The question addressed here was at which biaxial strain in the (001) plane the strain normal to the plane of SrCaRu2O6 (I-42m) would equal -0.8 % to within 0.3 %. It was answered with PBE calculations in the unnamed plane-wave code. The grid of settings comprised -2.4, -1.2, +1.2 and +2.4 % only.

Starting at +2.4 %, we obtained -4.3 %. The value obtained so far was too low. Since a crystal that is stretched in a plane usually gets thinner across it, the next run used -1.2 %, which gave 0.9 %. Since the results at -1.2 % and +2.4 % bracketed the target, +1.2 % was chosen next and gave -0.9 %. The result met the target of -0.8 % within the tolerance, so no further runs were made. Between the runs, interpolation gave about +1.07 % as the setting for exactly -0.8 %.